The aim is to identify which of 12 crystals that contain chlorine has a band gap of 4.95 eV within 0.20 eV. Candidates are calculated one after another with r2SCAN in VASP 6.6.1.

The following table lists the formation energy of every candidate, as known from earlier calculations.

| candidate | structure | formation energy (eV/atom) |
|---|---|---|
| LaCl3 | Fm-3m | -2.4211 |
| Cs2Pb2Br3Cl3 | Fmmm | -1.6739 |
| Cs2PbCl6 | Fm-3m | -1.5965 |
| K2ScAuCl6 | Fm-3m | -1.8411 |
| CsAg2Cl3 | Cmcm | -1.1554 |
| KPbCl3 | cubic perovskite | -1.6251 |
| Cs2Ba2Br3Cl3 | Pmm2 | -2.4777 |
| K2CuCl4 | P4/mmm | -1.5996 |
| Cs2ZrCl6 | Fm-3m | -2.3184 |
| K2LiScCl6 | Fm-3m | -2.3134 |
| Na2PdBr3Cl | Amm2 | -1.3233 |
| Cs2Sr2BrCl5 | I4/mmm | -2.5668 |

Among crystals that contain chlorine, earlier results show that the band gap is mostly smaller where the formation energy is higher. The candidates are chosen with this in mind.

For Cs2Sr2BrCl5, the first candidate, the calculated band gap is 5.41 eV. A higher formation energy is sought in the next candidate because the last result lies above the target. This leads to LaCl3, with -2.4211 eV/atom, which gives 2.94 eV. Drawing a straight line through the last two points, the target should sit near a formation energy of -2.5397 eV/atom. Cs2Ba2Br3Cl3 is nearest among those left, with -2.4777 eV/atom, and comes out at 4.84 eV. This is within the tolerance around the target of 4.95 eV, so this crystal is the one sought. The search is ended after three runs.